Using PBE in VASP, we searched for the biaxial strain in the (0001) plane giving a density of 4.508 g/cm³ for CuScO2 (P6_3/mmc), to within 0.010 g/cm³. Runs were possible only at -1.6, -0.8, 0, +0.8 and +1.6 %.

A first run at 0 % gave 4.452 g/cm³. The result so far was too low. It is known that stretching a crystal usually lowers its density, so -1.6 % was chosen next and gave 4.559 g/cm³. From a straight line through the last two points, the target lay at about -0.84 %. The run at -0.8 %, the nearest setting, gave 4.505 g/cm³. It was within the tolerance, so the search stopped there.